The biaxial strain in the (0001) plane required for a set in-plane stress in MgZn2Cd3S6 (P3m1)

Problem: find the biaxial strain in the (0001) plane for which the in-plane stress of MgZn2Cd3S6 (P3m1) equals -1.8 GPa within a tolerance of 0.2 GPa. Calculations use PET-OMat-S+D3(BJ) in UPET. Consider only -2, -1, +1 and +2 %, since runs at any other setting are not possible here.

Start with +2 %. The result is 2.0 GPa. The value so far is too high. Since more stretching needs more tensile stress, the next setting is +1 %. It gives 1.0 GPa. From the last two runs, a linear estimate gives -1.8 %. The run at the nearest setting, -2 %, yields -2.2 GPa. Since the target falls between the values at -2 % and +1 %, we try -1 %, which lies in between, and obtain -1.1 GPa. The search ends without a setting that meets the target -1.8 GPa. The results for the neighbouring settings -2 % and -1 % bracket it, yet both lie outside the tolerance. Setting -2 % comes closest, with -2.2 GPa. By linear interpolation, the target would be reached at about -1.6 %.

The complete sequence of runs is summarized below.

| strain (%) | in-plane stress (GPa) |
|---|---|
| 2 | 2.0 |
| 1 | 1.0 |
| -2 | -2.2 |
| -1 | -1.1 |